Goal: the pressure at which ZrWSeS3 (P3m1) has a mean nearest-neighbour distance of 2.4983 Å, within 0.0010 Å. Calculations with rev-vdW-DF2 in VASP. Choice of setting is restricted to 0, 2, 4 and 6 GPa.

Start at 0 GPa, giving 2.5156 Å. The result so far is too high, and pressure usually brings the atoms closer together. 2 GPa is therefore next and gives 2.5064 Å. The last two points, joined by a straight line, give about 3.8 GPa. Closest available is 4 GPa, giving 2.4981 Å. The target of 2.4983 Å is met within tolerance, so the search stops here.